Among 12 crystals of four elements, the aim is to find a crystal with a minimum direct gap of 2.437 eV, within 0.100 eV. Each candidate is calculated in turn, using PBEsol in VASP. The table below lists the formation energy of each candidate, as known from earlier calculations.

```
candidate,formation energy (eV/atom)
Sr2HfPbO6 (Fm-3m),-2.596
Zn3Pb3SeS5 (P3m1),-0.497
Mg2GeSe2O2 (Cm),-1.458
Li2TaBiO6 (R3),-2.031
Ba2InSbS5 (Cmc2_1),-1.274
LaLuAl2O6 (I-42m),-3.384
Sr2ZrHfO6 (Fm-3m),-3.418
YScAlN3 (I4mm),-1.551
Na2Li2SeO (R-3m),-1.072
YGaIn2O6 (P-6m2),-2.115
Hf2SiGeO8 (C2),-2.816
HfTiCd2O6 (R3),-2.464
```

Among crystals of four elements, earlier results show that those with a higher formation energy mostly have a smaller minimum direct gap. This guides the choice of the next candidate. The search starts with Mg2GeSe2O2, and the calculation gives 0.699 eV. With the last result too low, Sr2HfPbO6 is chosen next for its lower formation energy of −2.596 eV/atom. Its calculation gives 2.595 eV. Following a straight line through the previous two results, the target should lie at a formation energy near −2.501 eV/atom. Of the crystals not yet calculated, HfTiCd2O6 (−2.464 eV/atom) is closest, giving 2.445 eV. Since the result lies within the tolerance around the target of 2.437 eV, this crystal is the one sought, and the search is complete.